Screening crystals of three elements by elastic constant C13

There are 9 crystals of three elements to choose from. We want one whose elastic constant C13 is 87.01 GPa, to within 4.00 GPa. The elastic constant C13 is calculated for each candidate in turn, with MACE at the MACE-MPA-0+D3(BJ) level.

We already have formation energies for all candidates from earlier calculations. They are listed below.

<table>
<tr><th>candidate</th><th>structure</th><th>formation energy (eV/atom)</th></tr>
<tr><td>Sb2Te2Se</td><td>R3m</td><td>-0.188</td></tr>
<tr><td>GaTlS2</td><td>P3m1</td><td>-0.401</td></tr>
<tr><td>Na4BrCl3</td><td>I4/mmm</td><td>-1.981</td></tr>
<tr><td>MgZn5O6</td><td>P31m</td><td>-1.789</td></tr>
<tr><td>ScInN2</td><td>R-3m</td><td>-0.966</td></tr>
<tr><td>CaZn2O3</td><td>P3m1</td><td>-1.974</td></tr>
<tr><td>As2Te2S</td><td>R3m</td><td>-0.041</td></tr>
<tr><td>CuInS2</td><td>R-3m</td><td>-0.423</td></tr>
<tr><td>AlInO3</td><td>R-3</td><td>-2.481</td></tr>
</table>

The choice is guided by earlier results for crystals of three elements. They show that a higher formation energy mostly comes with a lower elastic constant C13.

For CuInS2, the first candidate, we get 45.78 GPa. Since the value is too low, we look for a lower formation energy. ScInN2 has -0.966 eV/atom. It gives 89.48 GPa. This crystal matches the target within the tolerance. The search is done.